The aim is to find the pressure at which GaAlP2 (R3m) has a density of 3.231 g/cm³, to within 0.010 g/cm³. Calculations use r2SCAN in GPAW. The setting can take the values 0, 1.5, 3 and 6 GPa, and runs at intermediate settings are not possible.

Starting from 0 GPa, the calculation returns 3.200 g/cm³. Setting 1.5 GPa is tried next and gives 3.252 g/cm³. The choice follows from the last result being too low, since pressure raises the density. Between the neighbouring settings 0 GPa and 1.5 GPa, the result passes 3.231 g/cm³, but neither setting lands within the tolerance. The best available is 1.5 GPa, which gives 3.252 g/cm³. Interpolating linearly between the two results gives an estimate of about 0.9 GPa.